Among 11 crystals that contain nitrogen, I looked for one with a minimum direct gap of 2.167 eV within 0.200 eV, calculating the minimum direct gap with BLYP in VASP for one candidate at a time. The crystal structures were relaxed beforehand with PBE. The following table lists the mean atomic mass, already known for every candidate.

```
candidate  structure  mean atomic mass (u)
ZrSi2N4           Pm                 29.06
Hf3Si3N8         P-6                 52.27
GaAlN2          P3m1                 31.18
Si3Ge3N8         P-6                 29.59
YAl2N3         P-3m1                 30.82
Sn3N4           P31c                 58.88
Si3N4          Fd-3m                 20.04
Si3N4           P31c                 20.04
YScN2         P4/mmm                 40.47
Si3N4         P6_3/m                 20.04
Ge3N4           P31c                 39.13
```

For crystals that contain nitrogen, previous results indicate that the minimum direct gap is mostly smaller when the mean atomic mass is higher. This guided my selection.

I began with Si3N4 (Fd-3m) and found a minimum direct gap of 3.598 eV. With the result too high, I selected GaAlN2, which has a higher mean atomic mass of 31.18 u. It yielded 2.709 eV. A straight line through the last two results puts the target at a mean atomic mass of about 37.97 u. Of the remaining candidates, Ge3N4 comes closest, at 39.13 u, and it gave 2.062 eV. This crystal is therefore the one I was looking for.